At what thickness of a film with (001) faces does AlAs (Pa-3) have an electron affinity of 3.957 eV, to within 0.020 eV? I find out with calculations in GPAW 26.7.0, using LDA. Before these calculations I relaxed the crystal structures with a different method, r2SCAN. Only the settings 3.5, 7, 10.4 and 13.9 Å are open to calculation.

At 13.9 Å the result is 4.453 eV.
The first run used a setting at one end of the available range, and its result was too high. Only the settings on one side of it are left, so I run 7 Å next. It gives 4.119 eV.
The direction was right but the step too short. At 3.5 Å, further on, the result is 3.968 eV.
This meets the target of 3.957 eV within the tolerance, so no further run is needed.

The following table collects the runs I have described, kept in the order I ran them.

<table>
<tr><th>thickness (Å)</th><th>electron affinity (eV)</th></tr>
<tr><td>13.9</td><td>4.453</td></tr>
<tr><td>7</td><td>4.119</td></tr>
<tr><td>3.5</td><td>3.968</td></tr>
</table>